For ZnCdSeS (Pmm2), I need the strain along [001] under uniaxial stress that brings the volume per atom to 23.616 Å³, within 0.010 Å³. The runs use Stillinger-Weber in LAMMPS. I can only run the calculation at -1.6, -0.8, 0, +0.8 and +1.6 %.

I start at 0 %. It gives 23.750 Å³.

So far the result is too high. I know that stretching a crystal usually gives it more volume. That points to −1.6 %, and there I got 23.615 Å³. That is within the tolerance, so I stop here.